Which of 11 crystals of space group Cmmm has a formation energy of −0.5889 eV/atom, within 0.1000 eV/atom? To answer this, the candidates are calculated one at a time with r2SCAN in GPAW. For each candidate, the known mean atomic mass is listed below.

```
candidate  mean atomic mass (u)
ScNi2Pt3                 124.60
TiNbO4                    34.13
BaSrHf2O6                 67.79
ZrTiW12                  167.51
HfTaNb2C4                 74.16
Ag9AuBi2                 132.15
GaAu                     133.35
Zr3HfO8                   48.35
Ba4SnPbO8                 71.66
HfNi4AsP                  74.17
ZrHf2NbO8                 55.76
```

Earlier work on crystals of space group Cmmm gives a rule. A higher mean atomic mass mostly means a higher formation energy. The search follows this rule. BaSrHf2O6 is the first candidate. Its formation energy is −3.6206 eV/atom. Since this is too low, GaAu is chosen next. Its mean atomic mass, 133.35 u, is higher. It gives −0.0993 eV/atom. A linear estimate from the last two results places the target near a mean atomic mass of 124.23 u. The closest remaining candidate is ScNi2Pt3 (124.60 u). It gives −0.5316 eV/atom. So this crystal meets the target of −0.5889 eV/atom. The search stops.